The biaxial strain in the (001) plane that brings the strain normal to the plane of Ni2SiGe (P2_1) to -2.64 % ± 0.30 % is sought, using PBEsol in VASP. Runs are possible only at -2, -1, +1 and +2 %.

The first run, at -2 %, gives 3.40 %. The value is too high. Since a crystal that is stretched in a plane usually gets thinner across it, the next run uses -1 %, which gives 1.60 %. A straight line through the last two runs reaches the target near +1.4 %. The nearest available setting, +1 %, gives -1.39 %. A straight-line estimate gives about +1.8 %. The nearest setting, +2 %, yields -2.71 %. The result lies within the tolerance, and no further runs are needed.